**Search among crystals that contain tin for a target volume per atom**

Which of 10 crystals that contain tin has a volume per atom of 13.892 Å³, within 0.500 Å³? The volume per atom is calculated with SevenNet-0 in SevenNet, one candidate at a time. The following table lists the mean atomic mass of each candidate, which is already known.

| candidate | structure | mean atomic mass (u) |
|---|---|---|
| CdCu2SnTe4 | I-42m | 108.58 |
| SrSnO3 | Imma | 50.87 |
| SnC3O8 | C2 | 23.56 |
| Li2CdSnS4 | Pmn2_1 | 46.66 |
| Sn6SeS5 | P2/m | 79.29 |
| HfSnSe4 | P-4m2 | 102.18 |
| Sr2IrSnO6 | P4/mmm | 58.22 |
| GaCu6Sn | P-3m1 | 71.21 |
| MgSnO2 | R-3m | 43.75 |
| HgSnPb2S4 | P2/m | 107.74 |

The choice is guided by earlier results for crystals that contain tin: in these, a higher mean atomic mass mostly accompanies a larger volume per atom. Starting with Sr2IrSnO6, the result is 13.354 Å³. The result falls short of the target, so the search turns to a higher mean atomic mass. With GaCu6Sn, whose mean atomic mass is 71.21 u, the value is 13.549 Å³. This matches the target of 13.892 Å³ within the tolerance, so the search is complete.